This search covers 13 crystals of space group R-3m. The target is a formation energy of -0.718 eV/atom, within 0.060 eV/atom. We run TPSS in VASP 6.6.1 for one candidate at a time.

We already know the mean atomic mass of all candidates. The table gives it.

```
candidate  mean atomic mass (u)
CuSbF4                       44
YSc2GaN4                     38
CdPbSe2                     119
CeZr                        116
AlPt                        111
CeHf                        159
KSbS2                        56
Cd2SeS                       84
AgPt                        151
KBiS2                        78
AuPt                        196
InAlN2                       42
CeTi                         94
```

For crystals of space group R-3m, earlier results show that a higher mean atomic mass mostly goes with a higher formation energy. We use this to pick the next candidate. First we calculate AgPt. Its formation energy is -0.057 eV/atom. This is too high. So we pick a crystal with a lower mean atomic mass: CeTi, with 94 u. It gives 0.280 eV/atom. Against the rule of thumb, CeTi moves us away from the target. The mean atomic mass is clearly not all that counts. The search continues. Because the last result is too high, we move to YSc2GaN4, whose mean atomic mass of 38 u is lower. The calculation yields -1.421 eV/atom. From the last two points, a straight line suggests a mean atomic mass near 61 u. We take KSbS2, which has 56 u. The result is -0.717 eV/atom. The search ends here, after four runs. This is the crystal we looked for.